Goal: find among 10 crystals that contain silver a crystal whose density is 5.833 g/cm³, within 0.300 g/cm³. Each candidate was calculated separately with HSE06 in the unnamed code.

The candidates and their already known mean atomic masses were as follows.

| candidate | mean atomic mass (u) |
|---|---|
| TlAgSe2 (I-42d) | 117.5 |
| Ni4AgSn2Sb (I4/mmm) | 87.7 |
| Ag3TeC3S2N3 (Cm) | 49.4 |
| AlAg (P2_1/m) | 67.4 |
| CdAg2SnTe3S (P1) | 107.7 |
| ScAgSeS (R3m) | 66.0 |
| AgAuPdSn2 (P3m1) | 129.7 |
| AgAu3 (I4/mmm) | 174.7 |
| CuAg2C3S3N3 (Cm) | 37.8 |
| In2Ag2SnSb (P-4m2) | 114.3 |

The choice followed earlier results for crystals that contain silver, in which a higher mean atomic mass was mostly accompanied by a higher density.

The search began with TlAgSe2. Its density was 6.661 g/cm³. The value was above the target. We moved to a lower mean atomic mass and took CdAg2SnTe3S (107.7 u), which gave 5.664 g/cm³. This was the crystal we were looking for, so the search ended after two runs.